## Search over share of Ga replaced by Al for a target volume per atom of Ga2AsN (P-4m2)

The aim is to find the share of Ga replaced by Al at which Ga2AsN (P-4m2) has a volume per atom of 16.24 Å³ to within 0.07 Å³. Each run is a revPBE+D3(BJ) calculation in CP2K. Calculations are available only at 0, 25, 50, 75 and 100 %.

The first run, at 50 %, gives 15.90 Å³. This is too low, and one run does not show which way to go. A second run at 75 % gives 15.55 Å³.

A straight line through the two latest results crosses the target at roughly 26 %. With 25 % as the nearest available setting, the run gives 16.24 Å³. With the result this close to 16.24 Å³, within the tolerance, no further runs are needed. The search took three runs.